For CuPSe (Pnma), the share of Cu replaced by Ag giving a lattice parameter a of 12.08 Å (within 0.04 Å) is determined by PBEsol calculations in VASP. Results can be obtained for 0, 25, 50, 75 and 100 %, but not for intermediate or other settings.

At 0 %, the first run yields 11.44 Å. With the value of the first run too low at the extreme setting, the search can proceed in one direction only. It continues with 50 %, giving 11.79 Å. A straight line through the two latest results meets the target near 91 %, so 100 % is run next. It gives 12.25 Å. A straight line through the last two runs reaches the target at about 82 %. The nearest available setting, 75 %, gives 12.06 Å. This lies within the tolerance, and the search is complete.

All runs so far, in chronological order:

```
share replaced (%)  a (Å)
0                   11.44
50                  11.79
100                 12.25
75                  12.06
```